Calculations with WC in SIESTA 5.4.2 are used to find the biaxial strain in the (11-20) plane at which MgSnN2 (P3m1) attains an in-plane stress of -1.52 GPa, to within 0.30 GPa. Runs can be carried out at -1.6, -0.8, +0.8 and +1.6 %, and at no other setting.

At +1.6 %, the initial run gives 3.26 GPa. The value obtained so far is too high. Since more stretching needs more tensile stress, the next run uses +0.8 %, which gives 1.59 GPa. The last two runs, joined by a straight line, point to roughly -0.69 %. At -0.8 %, the closest setting that can be used, the result is -1.61 GPa. This satisfies the tolerance, which concludes the search.

The runs described above are listed below in the order in which they were performed.

| strain (%) | in-plane stress (GPa) |
|---|---|
| 1.6 | 3.26 |
| 0.8 | 1.59 |
| -0.8 | -1.61 |